We search 11 crystals that contain thallium for one with a density of 6.7 g/cm³, within 0.1 g/cm³, and calculate the density with PET-MAD-S 1.6+D3(BJ) in UPET 0.3.1 for one candidate at a time. The following table gives the known mean atomic mass for each candidate.

```
candidate,mean atomic mass (u)
AlGa3TlAs5 (R3m),82
AlGa3TlSb5 (R3m),105
Ga2Tl2TeSe3 (P3m1),114
AlGa2Tl3Se3S3 (Cm),93
CsScTl2F6 (I4/m),70
Ga4Tl4Se5S3 (P3m1),99
AlGa3TlP5 (R3m),60
Tl2Pt4Bi3I3 (Cm),183
GaTlGe2Te2 (R3m),112
AlGa3TlN5 (R3m),51
GaTlTeSe (R3m),120
```

The choice follows a trend from earlier results for crystals that contain thallium: where the mean atomic mass is higher, the density is mostly higher.

First we calculate AlGa3TlSb5 and obtain 5.8 g/cm³.

The last value lies below the target, so the next candidate needs a higher mean atomic mass. We choose GaTlTeSe (120 u), which gives 6.6 g/cm³.

This crystal meets the criterion, and the search closes.